The aim here is to find the strain along [100] under uniaxial stress at which GeSn3O8 (C2/m) has a volume per atom of 11.168 Å³, give or take 0.009 Å³, using calculations with rigid-ion Morse in LAMMPS. The choice is limited, as the calculations can be carried out only at -4.5, -3, -1.5 and 0 %.

The first run, at -4.5 %, gives 11.104 Å³. At this point the value is too low. It is well established that stretching a crystal usually gives it more volume, so -1.5 % is the sensible next step. It gives 11.222 Å³. If the last two results are joined by a straight line, the target lies at about -2.9 %. The nearest setting available, -3 %, gives 11.163 Å³. Close enough to the target of 11.168 Å³, that result ends the search.